Which of these 11 crystals that contain manganese has a maximum atomic spin moment of 2.66 μB, within 0.06 μB? Each candidate is calculated in turn, with PBEsol in GPAW 26.7.0. Earlier calculations give the density of states near the Fermi level of each candidate:

```
candidate,DOS within 0.2 eV of the Fermi level (states/eV per atom)
MnCo (CsCl type),0.90
MnCrO4 (Cmmm),0.35
K2MnAgF6 (Fm-3m),0.20
Mn2Au5 (C2/m),0.34
Mg2MnZnO4 (P4mm),0.07
SrMnAuAs2 (I-4m2),0.27
CaMnBi2 (P4/nmm),0.35
MnAlIn (Fmmm),0.59
MnZn3 (Cmmm),0.63
CaLaMn2O6 (Fm-3m),0.20
MnCrSeS (P3m1),0.49
```

Earlier data on crystals that contain manganese help here. Those with a higher density of states near the Fermi level tend to have a smaller maximum atomic spin moment. So the density of states near the Fermi level points to the next candidate.

For Mn2Au5, the first candidate, the calculation gives 3.81 μB. Too high. Next comes a crystal with a higher density of states near the Fermi level, MnZn3 (0.63 states/eV per atom). Result: 2.63 μB. The tolerance is met, so this is the crystal we wanted.